Target: a volume per atom of 24.869 Å³ for MgCdS2 (R3m), within 0.070 Å³. The biaxial strain in the (10-10) plane is varied. Runs use PBE in SIESTA 5.4.2. Runs are available only at -3, -1.5, 0, +1.5 and +3 %.

At +3 %, the first run gives 25.618 Å³. The value so far is too high. Since stretching a crystal usually gives it more volume, the next setting is +1.5 %. It gives 25.263 Å³.

The last two runs, joined by a straight line, point to about -0.2 %. The closest available setting is 0 %, which gives 24.896 Å³. This is within the tolerance. The search ends.